## Matching a wanted ionisation energy within a set of films that contain strontium

Among 11 films that contain strontium, one with an ionisation energy of 4.054 eV, within 0.100 eV, is sought. Calculations with PBEsol in Quantum ESPRESSO are run one candidate at a time.

Earlier calculations report the band gap for all candidates. The values are collected in the following table.

| candidate | crystal structure | film | band gap (eV) |
|---|---|---|---|
| Sr2MgB2S6(100) | C2/m | 4.8 Å | 1.955 |
| SrCl2(111) | fluorite | 4.0 Å | 5.063 |
| SrPbF4(110) | – | 8 Å, Pb at the surface | 4.395 |
| BaSrTiSnO6(100) | I-4 | 5.7 Å | 2.953 |
| Sr3AlN3(0001) | P6_3/m | 10.7 Å | 0.598 |
| Sr2PdO3(001) | Immm | 12.7 Å | 0.267 |
| Sr10H2N5F3(001) | – | 13 Å, H at the surface | 1.319 |
| SrO2(100) | – | 10 Å, O at the surface | 2.490 |
| SrCdSbF(100) | P4/nmm | 6.6 Å | 0.146 |
| SrHfO3(001) | Pnma | 11.5 Å | 3.824 |
| SrLaGaO4(100) | I4mm | 7.7 Å | 2.834 |

Earlier results for films that contain strontium show a trend. Those with a larger band gap mostly have a higher ionisation energy. We use this to guide the choice.

The first candidate is SrCl2(111). Its ionisation energy comes out at 7.198 eV. The value exceeds the target. Sr10H2N5F3(001), whose band gap is smaller at 1.319 eV, is calculated next. It gives 2.648 eV. The last two results, on a straight line, put the target near 2.476 eV in band gap. The nearest remaining candidate, SrO2(100) (2.490 eV), gives 4.042 eV. This matches the target of 4.054 eV. The search stops with this crystal.